Among 8 crystals that contain aluminium, I look for one whose band gap is 0.5 eV within 0.1 eV. Each candidate gets its own LDA calculation in GPAW. Before these calculations, I relaxed the crystal structures with rev-vdW-DF2.

The candidates and their known mean atomic mass are as follows.

```
candidate,mean atomic mass (u)
AlB4PN4 (Cm),15.72
AlB2N3 (Cm),15.10
AlAuBi2Se5 (P3m1),115.20
AlBN2 (C2/m),16.45
AlGe2BiS5 (P3m1),60.17
AlB3As2N2 (Pmm2),29.66
Lu2AlAuSe5 (P3m1),107.64
AlGaAu6H12 (R-3m),64.53
```

For crystals that contain aluminium, earlier results link a higher mean atomic mass to a lower value of band gap in most cases. I pick candidates with this in mind.

1. My first run is for AlAuBi2Se5, and the result is 0.0 eV.
2. Since this falls short, the next candidate should have a lower mean atomic mass. I choose Lu2AlAuSe5, at 107.64 u, and get 0.0 eV.
3. Too low, so I move to a lower mean atomic mass and pick AlGaAu6H12 (64.53 u). The result is 0.0 eV.
4. The result is below the target. Next is AlGe2BiS5, with a lower mean atomic mass of 60.17 u, which gives 0.4 eV.

That matches the target of 0.5 eV within the tolerance, and I stop after four runs.